# Finding the share of P replaced by As at which AlP (zinc blende) reaches a target volume per atom

The volume per atom of AlP (zinc blende) is to reach 20.539 Å³, within 0.100 Å³, by a suitable choice of share of P replaced by As. Calculations with r2SCAN in GPAW find it. The search is restricted to 0, 25, 50, 75 and 100 %, since no other settings can be run.

The first run, at 50 %, gives 21.725 Å³.

The value is above the target, but one point gives no direction. A second run at 75 % gives 22.325 Å³.

A linear estimate gives about 1 %. The nearest setting that can be run is 0 %. It gives 20.581 Å³.

This matches 20.539 Å³ within the tolerance, which ends the search.

The following table summarizes every run described above, in order.

```
share replaced (%)	volume per atom (Å³)
50	21.725
75	22.325
0	20.581
```